# Search among crystals of space group P3m1 for a given elastic constant C11

Among 11 crystals of space group P3m1, one with an elastic constant C11 of 121 GPa, within 6 GPa, was sought by calculating candidates in sequence with CP2K and PBE+D4. The table below lists the volume per atom of each candidate, taken from earlier calculations.

```
candidate   volume per atom (Å³)
In4TeSe2S                 30.224
GaInN2                    13.694
InBPN                     13.829
In3SbP2                   28.761
Al4TeSe2S                 25.078
AlIn2Sb2P                 29.865
Al2InAs3                  24.677
Al2SbAs                   25.957
Al2GaAs3                  22.860
AlBBiAs                   21.863
Zn3HgSe2S2                22.798
```

Among crystals of space group P3m1, a larger volume per atom has mostly gone with a lower elastic constant C11 in earlier results. This guided the choice of candidates.

I began with Al4TeSe2S, which gave 93 GPa. To bring the value up, I chose Al2GaAs3, whose volume per atom is smaller at 22.860 Å³. Its result was 136 GPa. The value was too high. Al2InAs3 has a larger volume per atom (24.677 Å³) and gave 119 GPa. The calculation for Al2InAs3 gave 119 GPa, which meets the target of 121 GPa.